# The biaxial strain in the (010) plane at which SiGe (Cm) attains a given band gap

At what biaxial strain in the (010) plane does the band gap of SiGe (Cm) come to 0.104 eV, within 0.040 eV? This is settled by calculations with vdW-DF-C09 in SIESTA. The crystal structures had been relaxed beforehand with PBEsol. Runs could be performed at -3, -2, -1 and 0 % and at no other settings.

Starting at 0 %, the result is 0.528 eV. The first run, at the extreme end of the available settings, gives a value above the target, so only the settings on one side remain. The next is −1 %, which gives 0.421 eV.

Continuing in the same direction, the run at −3 % gives 0.000 eV. The target lies between the results at −3 % and −1 %, so the next run is at −2 %, between them. It gives 0.218 eV. The search ends without a match. The settings −3 % and −2 % are neighbours whose results bracket the target of 0.104 eV, though both miss the tolerance. The closest result is that of −3 %, at 0.000 eV, and a linear estimate puts the target at about −2.5 %.